For LaYTa2O8 (C2), find the biaxial strain in the (001) plane that gives a volume per atom of 12.96 Å³, within 0.02 Å³. Method PBEsol, program VASP 6.6.1. Only -1, 0, +1 and +2 % are available as settings.

The first setting, 0 %, gives 12.81 Å³.

Stretching a crystal usually gives it more volume. With the value too low, this points to +1 %, which gives 12.95 Å³.

That meets the target of 12.96 Å³ within tolerance after two runs. Search complete.